Target volume per atom of ZnS (P3m1) and the corresponding biaxial strain in the (0001) plane

The task is to find the biaxial strain in the (0001) plane at which the volume per atom of ZnS (P3m1) reaches 19.404 Å³, to within 0.040 Å³. Calculations with Stillinger-Weber in LAMMPS 22 Jul 2025 are used to answer it. For this study, calculations are possible at -2.4, -1.2, 0, +1.2 and +2.4 % and at no other setting.

We began at 0 %, which gives 19.747 Å³. The result stands too high, and stretching a crystal usually gives it more volume. On that basis -1.2 % is chosen next and gives 19.554 Å³. A straight line through the last two runs suggests -2.1 %. The nearest setting that can be used is -2.4 %, giving 19.387 Å³. The result is within tolerance of the target of 19.404 Å³, and the search closes here.